Finding the strain along [010] under uniaxial stress that gives AlGa5N6 (Cm) a target minimum direct gap

For AlGa5N6 (Cm), the minimum direct gap should come to 2.06 eV, within 0.01 eV. Calculations with LDA in GPAW 26.7.0 determine the strain along [010] under uniaxial stress needed. Each crystal structure had been relaxed with PBE beforehand. Calculations are available only at the following settings: -3.6, -2.4, -1.2 and 0 %.

The first run, at 0 %, gives 2.18 eV. Starting at an extreme setting gave a value above the target. The remaining candidates therefore all lie on one side, and -2.4 % is tried next. The result is 2.11 eV. From the last two runs, a linear estimate gives about -4.1 %. The closest available setting, -3.6 %, yields 2.06 eV. That falls within the tolerance, which ends the search. It took three runs in total.